Out of 14 films with (100) faces, one is sought whose ionisation energy equals 5.421 eV within 0.080 eV. The ionisation energy is computed candidate by candidate with PBE in GPAW 26.7.0. The starting point is the band gap of each candidate, taken from earlier calculations. The table lists them.

| candidate | crystal structure | film | band gap (eV) |
|---|---|---|---|
| In2Se3(100) | Imm2 | 4.2 Å | 1.8 |
| Si2GeC(100) | Pmn2_1 | 3.4 Å | 0.8 |
| Na6PbO5(100) | I4mm | 11.7 Å | 0.2 |
| K2S3(100) | Cmc2_1 | 3.7 Å | 1.8 |
| SrCdGeTe4(100) | P-42m | 4.2 Å | 1.3 |
| Al2Ga3AsP4(100) | Imm2 | 7.9 Å | 1.4 |
| SnCO4(100) | I-4 | 7.3 Å | 2.4 |
| YCrO3(100) | Pnma | 8.4 Å | 0.5 |
| GaAlAs2(100) | C2 | 20.3 Å | 1.0 |
| LiAg3Cl4(100) | C2/m | 12.8 Å | 1.7 |
| Zn3Te2S(100) | I-4m2 | 4.2 Å | 1.8 |
| MgO(100) | P4_2/mnm | 11.1 Å | 3.0 |
| KLaTi2O6(100) | I-42m | 8.3 Å | 2.3 |
| CoSbS(100) | Pmn2_1 | 3.6 Å | 0.2 |

Among films with (100) faces, the band gap and the ionisation energy mostly rise together, according to earlier results. The search uses this relation.

The calculation begins with CoSbS(100) and yields 4.791 eV.

This result is too low. A crystal with a larger band gap is taken next. This is Si2GeC(100), with a band gap of 0.8 eV, and it gives 4.854 eV.

Since the result is too low, a candidate with a larger band gap is chosen. SrCdGeTe4(100) has a band gap of 1.3 eV and gives 5.281 eV.

A linear estimate from the last two results places the target near a band gap of 1.5 eV. The closest remaining candidate is Al2Ga3AsP4(100), at 1.4 eV. Its result is 5.370 eV.

This crystal is therefore the one sought, and the search ends.